This search looked for the biaxial strain in the (100) plane at which PbTiO3 (P4mm) had a strain normal to the plane of -1.020 %, within 0.100 %. All runs used WC in SIESTA 5.4.2. The available settings were -1.5, -0.75, +0.75 and +1.5 %, and no runs were made at other values.

At -0.75 %, the first calculation gave 0.506 %.

The result was too high, and it is known that a crystal that is stretched in a plane usually gets thinner across it. The search therefore moved to +1.5 %, which gave -1.080 %. That result was close enough to -1.020 %, so the search stopped after two runs.